# Search over pressure for a target lattice parameter a of GeSe (rock salt)

For GeSe (rock salt), the pressure was sought at which the lattice parameter a equalled 5.586 Å to within 0.004 Å. The lattice parameter a was calculated with r2SCAN using VASP 6.6.1. No settings other than 0, 1, 2 and 3 GPa could be used for the runs.

The initial setting was 0 GPa, for which 5.617 Å was obtained.
The current value was too high, and because pressure usually shortens the lattice parameters, the search turned to the side this implied. At 1 GPa the result was 5.587 Å.
The value was within the tolerance, so the search concluded after two runs.